### Picking one of the crystals of three elements by its electronic permittivity

Among 13 crystals of three elements, which one has an electronic permittivity close to 3.75? We accept anything within 0.20. Each run is a PBEsol calculation in VASP. The table below lists the minimum direct gap for each candidate. These values come from earlier calculations.

```
candidate         structure  minimum direct gap (eV)
CdCN2                 I-42d                      2.9
CsSrH3     cubic perovskite                      2.5
GaAgO2             P6_3/mmc                      1.8
CsLiCl2              P4/nmm                      5.4
ScTaO4                 P2_1                      3.2
Cs2SnCl6              Fm-3m                      2.6
CsKF2                P4/mmm                      5.2
CaZn3O4                R-3m                      1.6
NaTaO3                Fd-3m                      3.1
NaBiS2                 R-3m                      1.5
ZrCoBi         half-Heusler                      1.7
AlGaO3                  R-3                      4.2
AlGa2N3              P6_3mc                      2.5
```

We can lean on earlier results for crystals of three elements. In those, the electronic permittivity is mostly lower where the minimum direct gap is larger. So we pick candidates with that in mind.

We start with NaTaO3. The result is 4.37. The value is above the target. Next comes a crystal with a larger minimum direct gap: ScTaO4, at 3.2 eV. Its result is 5.62. The result for ScTaO4 moved away from the target. That goes against the rule of thumb. So the minimum direct gap is not all that matters. As the result lies above the target, AlGaO3 is chosen next for its larger minimum direct gap of 4.2 eV. It yields 3.77. This meets 3.75 within the tolerance. So the search has found its crystal.